Here we search 14 point defects in crystals that contain silicon for a maximum gap near the Fermi level of 0.478 eV within 0.090 eV. We run r2SCAN calculations in GPAW, one candidate after the other. The table below lists the change in volume per atom of each candidate, taken from earlier calculations.

```
candidate  crystal structure                      defect  change in volume (%)
Si                      C2/m                    6.25% Ga                  1.11
Zn2SiSnN4                 Pc                      25% Al                  0.73
SiC                 wurtzite  Zn-doped, cell of 36 atoms                  1.18
SiGe7                   P3m1                    3.57% Ga                  0.02
Si4GeC5                 Imm2                     12.5% B                 -3.29
SiGe2Sn                P-4m2                    12.5% Ga                 -1.40
SiGe3                   C2/m                    8.33% Al                  0.62
SiGeN2O                 P2_1                      25% As                  4.40
SiGe                   P-6m2                     4.17% P                 -0.47
Mg2Si           antifluorite  As-doped, cell of 24 atoms                 -0.03
Si2GeSnO8                 Pm                     6.25% F                  4.07
SiGeSnN4                Imma  Sb-doped, cell of 28 atoms                  3.16
Si5Ge2                  Imm2   P-doped, cell of 28 atoms                 -1.28
Si7Ge                     Pm                     3.57% P                 -0.49
```

The search is guided by a trend seen in earlier results for point defects in crystals that contain silicon, where a larger change in volume per atom mostly goes with a larger maximum gap near the Fermi level.

The first candidate is SiGe2Sn with 12.5% Ga, and its maximum gap near the Fermi level comes out as 0.304 eV. The result is below the target, so the next candidate should have a larger change in volume per atom. We take Si7Ge with 3.57% P, whose change in volume per atom is -0.49 %, and get 0.440 eV. That is within the tolerance, so this crystal is the one we wanted.